Finding the biaxial strain in the (0001) plane that gives ScCl3 (R-3) the mean nearest-neighbour distance we want

The question here is simple: which biaxial strain in the (0001) plane gives ScCl3 (R-3) a mean nearest-neighbour distance of 2.4979 Å, to within 0.0010 Å? We answer it step by step with PBE+D3(BJ) calculations in the unnamed plane-wave code. You cannot pick any setting you like, though. A run can be carried out at 0, +1.5, +3 and +4.5 % only.

Our first calculation is at 0 %. The result is 2.4895 Å. So far the value is too low. Since stretching a crystal usually moves its atoms apart, the next setting to try is +1.5 %, which gives 2.4976 Å. That falls within the tolerance, and the search is complete.